Screening crystals of four elements for a target formation energy

Question: which of 13 crystals of four elements has a formation energy of -0.78 eV/atom, within 0.10 eV/atom? The formation energy is calculated for one candidate at a time with MACE-MPA-0 in MACE. Below are the candidates with their volume per atom, obtained in earlier calculations.

```
candidate    structure  volume per atom (Å³)
Mg2Zn2CdSe5       Imm2                 26.31
Sr3HfRuO7         I4mm                 14.28
B5Sb2AsP2          R3m                 14.82
Co2PdRuSi8        Pmmm                 14.17
Al5NiPt2Ru2       P4mm                 13.67
TiTaNbRu3         P4mm                 15.60
Zr2Hf2TiO10       R-3m                 10.81
SrCaRu2O6        I-42m                 12.19
SrIn2SbP        P6_3mc                 30.97
HfSiGe2O8         Pmmm                 10.09
Zn4CdSeS4          R3m                 22.06
Ti2SiGeO8          I-4                  9.41
Ga4AsP2N          Ima2                 19.01
```

Guided by earlier results for crystals of four elements, where a larger volume per atom mostly came with a higher formation energy, the search picks candidates accordingly. Run 1: TiTaNbRu3, with -0.44 eV/atom. With the result too high, the search moves to Al5NiPt2Ru2, whose volume per atom is 13.67 Å³, a smaller value. It yields -0.80 eV/atom. Since this crystal fits, the search stops after two runs.